### Setting the mean nearest-neighbour distance of BeTe (zinc blende) by varying the pressure

The aim is a mean nearest-neighbour distance of 2.414 Å for BeTe (zinc blende), within 0.005 Å. The pressure required is searched for with PBEsol in VASP. Calculations are available for 0, 2, 4 and 6 GPa only.

At 0 GPa, the first run yields 2.430 Å.

It is known that pressure usually brings the atoms closer together. As the current value is too high, 2 GPa is run next and gives 2.405 Å. No available setting gives a value within the tolerance. The target of 2.414 Å lies between the results for 0 GPa and 2 GPa, which are neighbours. Of these, 2 GPa is closer, at 2.405 Å, and a linear estimate places the target at about 1.3 GPa.